Determination of the biaxial strain in the (0001) plane required for a target density in HfTi3CN3 (R3m)

The density of HfTi3CN3 (R3m) was calculated with CP2K 2026.2 at the optB88-vdW level for several values of the biaxial strain in the (0001) plane, until a value of 7.41 g/cm³ was reached within 0.02 g/cm³. Only the settings -1, 0, +1 and +2 % could be sampled in the calculations.

A value of 7.60 g/cm³ resulted from the initial run at 0 %. The value obtained so far was too high. Since stretching a crystal usually lowers its density, the search moved to +1 %, which gave 7.50 g/cm³.

From a straight line through the two most recent points, the target is expected at about +1.9 %. The run at +2 %, the nearest available setting, yielded 7.40 g/cm³. The deviation from the target of 7.41 g/cm³ is smaller than the tolerance, and the search was stopped at this point.